We want to find the biaxial strain in the (001) plane at which LaYGa4Pt4 (P4mm) has an in-plane stress of 0.80 GPa, allowing 0.06 GPa either way. Each run is a calculation with PBEsol in GPAW. Runs are available at -2, -1, +1 and +2 % and at no other settings.

A first calculation at +2 % yields 0.96 GPa. A value that is too high can be corrected with some basic physics: more stretching needs more tensile stress. So we move to +1 %. This gives 0.80 GPa. This is within the tolerance of the target, so the search ends here after two runs.